At which pressure does the linear thermal expansion coefficient at 300 K of AlAs (zinc blende) come to 2.81 ×10⁻⁶/K, within 0.05 ×10⁻⁶/K? Calculations with PBEsol, carried out in VASP 6.6.1, are used to answer this. The settings for which runs can be made are limited to 0, 0.5, 1, 1.5 and 2 GPa. Values between or beyond these cannot be calculated.

Starting at 0.5 GPa, the calculation gives 3.55 ×10⁻⁶/K. The result lies above the target, and one run alone does not indicate the direction of change. A second run at 1 GPa gives 3.30 ×10⁻⁶/K.

Taking the last two runs and assuming a straight line, the target is expected near 1.98 GPa. The nearest possible setting is 2 GPa, and it gives 2.83 ×10⁻⁶/K. The result agrees with the target of 2.81 ×10⁻⁶/K within the tolerance, so the search is complete after three runs.